Among 9 crystals that contain magnesium I want to find one with a band gap of 4.284 eV, within 0.200 eV. The band gap is computed with LDA in FLEUR for one candidate after another. These values rest on structures that had already been relaxed, using r2SCAN rather than the present method. The table below lists the mean atomic mass of each candidate, which is already known.

```
candidate	mean atomic mass (u)
NaLiMg2F6 (Amm2)	19.25
MgO (zinc blende)	20.15
Mg2Ni (antifluorite)	35.77
Mg3Sb2 (Pn-3m)	63.29
MgH2 (Pnma)	8.77
MgGa2O4 (spinel)	32.54
La2MgWO6 (R-3)	58.20
MgZn2SeS2 (P3m1)	49.69
Sr2MgTeO6 (Fm-3m)	42.31
```

I rely on a pattern seen earlier for crystals that contain magnesium: those with a higher mean atomic mass mostly show a smaller band gap.

1. My first choice is MgZn2SeS2, with a result of 1.491 eV.
2. Too low, then. I move to MgGa2O4, whose mean atomic mass is lower at 32.54 u, and get 3.295 eV.
3. From a linear estimate based on the last two results, the target should lie near a mean atomic mass of 23.14 u. The closest remaining candidate is MgO (20.15 u). It gives 3.544 eV.
4. The value falls short, so I look for a lower mean atomic mass and pick NaLiMg2F6, at 19.25 u. Its result is 6.899 eV.

So the search finds nothing. My results, read together with the rule behind the search, put the wanted mean atomic mass between 19.25 u and 20.15 u, yet I have no untried candidate in that range. For reference, the closest value was the one for MgO, 3.544 eV.